At which strain along [110] under uniaxial stress does the transverse strain of SrC2 (I4/mmm) come to 0.21 %, to within 0.04 %? We answer this question with PBE calculations in GPAW. Only the settings -3, -1.5, +1.5 and +3 % may be used for runs. Intermediate values are not accessible.

At −3 %, the initial run gives 0.44 %. We know from physics that a crystal that is stretched in one direction usually shrinks across it. With the present value too high, the appropriate next setting is −1.5 %, and the calculation there gives 0.21 %. The value 0.21 %, found at −1.5 %, satisfies the condition, and the search is complete after two runs.